The aim is a change in volume per atom of -6.57 % for ZrPbN2 (P3m1), within 0.30 %. The pressure required is searched for with LDA in VASP. Calculations are available for 1.5, 3, 4.5 and 6 GPa only.

Starting at 4.5 GPa, a value of -8.56 % is obtained. Too low a value is obtained, so a second run is made at 6 GPa to establish the direction. The result is -10.17 %. Linear estimation from the last two results gives about 2.6 GPa. At 3 GPa, the nearest setting available, -6.57 % is obtained. The target is thus met within the tolerance after three runs.